### Finding a target volume per atom among crystals of space group I4/mmm

Among 10 crystals of space group I4/mmm, we look for a volume per atom of 18.499 Å³, within 0.600 Å³. Calculations with SevenNet-l3i5 in SevenNet 0.13.0 test the candidates one after another.

For every candidate, the mean atomic mass is known in advance:

| candidate | mean atomic mass (u) |
|---|---|
| Ga2BC2 | 34.9 |
| SrPd2As2 | 90.1 |
| Cs2SnPbBr6 | 107.1 |
| ScAg2 | 86.9 |
| Sr3Ti2O7 | 39.2 |
| SrFe2As2 | 69.8 |
| Zr3NbO8 | 41.2 |
| Ca3Cu2Cl2O4 | 34.7 |
| Sr2Ti2P2OF2 | 43.0 |
| ZrPb3 | 178.2 |

Earlier results for crystals of space group I4/mmm show a trend. Those with a higher mean atomic mass mostly have a larger volume per atom. This guides the choice. The search begins with ScAg2. It gives 19.141 Å³. The value is above the target. Next is SrFe2As2, with a lower mean atomic mass of 69.8 u. It gives 18.334 Å³. That is close enough to 18.499 Å³. The search ends after two runs.